For CdTe (zinc blende), the question is which strain along [110] under uniaxial stress yields a phonon-limited hole mobility at 300 K across the stress of 158.0 cm²/(V s), within 3.0 cm²/(V s). The answer is sought through PBEsol calculations performed with Quantum ESPRESSO. For the mobility, the bands were fitted to HSE06 in VASP, and the electron–phonon couplings come from a GGA in Quantum ESPRESSO. The runs were restricted to 0, +0.8, +1.6 and +2.4 %, and no other settings can be evaluated.

The run at 0 % returns 102.8 cm²/(V s). An extreme setting was used for the first run, and the resulting value fell short of the target. The remaining settings all lie on one side of it. Of these, +0.8 % came next and gave 115.3 cm²/(V s). Moving further in the same direction, the next run is made at +1.6 %, with the result 138.1 cm²/(V s). From the last two runs, a linear estimate puts the target at approximately +2.30 %. The nearest setting that can be used is +2.4 %, which gives 159.6 cm²/(V s). The value is sufficiently close to the target of 158.0 cm²/(V s), and the search is complete after four runs.